The volume per atom of ScN (rock salt) is to be brought to 11.3 Å³, within 0.1 Å³, by adjusting the share of Sc replaced by Al. Each setting is calculated with MACE-MPA-0 using MACE. Calculations are available only at the following settings: 0, 25, 50, 75 and 100 %.

A first calculation at 25 % gives 10.9 Å³. The value is too low. As a single run gives no direction, a second is made at 50 %, giving 10.2 Å³. The last two runs, joined by a straight line, point to about 11 %. The nearest setting that can be used is 0 %, giving 11.5 Å³. Neither 0 % nor 25 %, which are neighbouring settings, gives a result within the tolerance, although the target of 11.3 Å³ lies between their values. The better of the pair is 0 %, giving 11.5 Å³. Interpolating linearly, the target would be met at about 8 %.

All of the runs mentioned so far are collected below, in the sequence in which they were made.

```
share replaced (%),volume per atom (Å³)
25,10.9
50,10.2
0,11.5
```